We search for the strain along [001] under uniaxial stress that brings the Fermi velocity of SnAs (rock salt) to 15.261 ×10⁵ m/s ± 0.020 ×10⁵ m/s. All runs use LDA in PySCF 2.15.1. Structures were taken from an earlier relaxation with PBEsol. The available settings are -1, 0, +1 and +2 %. No other settings can be run.

The search begins at 0 %, which gives 15.218 ×10⁵ m/s. The value is below the target. To find the direction, we run at -1 % and get 15.270 ×10⁵ m/s. This lies within the tolerance. The search stops here, after two runs. By interpolation, a value of exactly 15.261 ×10⁵ m/s corresponds to about -0.83 %.